Here the search runs over crystals, not settings: 9 crystals of space group P6_3/mmc that contain oxygen, each calculated in turn with AM05 in VASP 6.6.1, until one has a band gap of 2.90 eV within 0.10 eV. The table below lists the mean nearest-neighbour distance of every candidate, taken from earlier calculations.

| candidate | mean nearest-neighbour distance (Å) |
|---|---|
| GaCuO2 | 1.8835 |
| AlCuO2 | 1.8696 |
| CuScO2 | 1.8921 |
| TlCuO2 | 1.9270 |
| GeO2 | 1.7176 |
| TiO2 | 1.8072 |
| SnO2 | 1.9150 |
| InCuO2 | 1.9169 |
| SiO2 | 1.6107 |

Among crystals of space group P6_3/mmc that contain oxygen, a larger mean nearest-neighbour distance mostly goes with a smaller band gap, according to earlier results. This helps us choose.

First comes AlCuO2: 1.99 eV.

This lies below the target. A crystal with a smaller mean nearest-neighbour distance comes next, namely GeO2 (1.7176 Å), and the result is 2.96 eV.

So this is the crystal we wanted, found after two runs.